The question addressed here is what strain along [100] under uniaxial stress gives BaMgTe2O7 (Ama2) a minimum direct gap of 2.68 eV, to within 0.01 eV. Each step is a calculation with r2SCAN, carried out in GPAW. The available settings are limited to -3, -1.5, 0, +1.5 and +3 %.

The first run, at 0 %, gives 2.73 eV. Being too high, the first result leaves the direction open. A second run at −3 % returns 2.78 eV.

From a linear estimate the target should lie at roughly +3.0 %. The run is made at +3 %, the closest available setting, and returns 2.61 eV. The target falls between 0 % and +3 %. A run at +1.5 %, within that range, returns 2.68 eV. As this is close enough to the target of 2.68 eV, no further runs were needed.

The table below lists every run described above, in the order in which they were carried out.

```
strain (%)	minimum direct gap (eV)
0	2.73
-3	2.78
3	2.61
1.5	2.68
```